We look for the biaxial strain in the (010) plane that brings the density of KAg3Se2 (C2/m) to 6.178 g/cm³, allowing a tolerance of 0.010 g/cm³. The calculations use PBEsol in VASP. Since calculations could be done at 0, +0.8, +1.6 and +2.4 % only, the question must be answered among these values.

We begin at 0 % and obtain 6.245 g/cm³.

At present the result is too high. We know that stretching a crystal usually lowers its density, and this points towards +1.6 %. That setting gives 6.116 g/cm³.

The linear estimate from the last two runs is about +0.83 %. The nearest setting we can use is +0.8 %, giving 6.181 g/cm³.

This lies within the tolerance, so 6.178 g/cm³ counts as reached after three runs in total.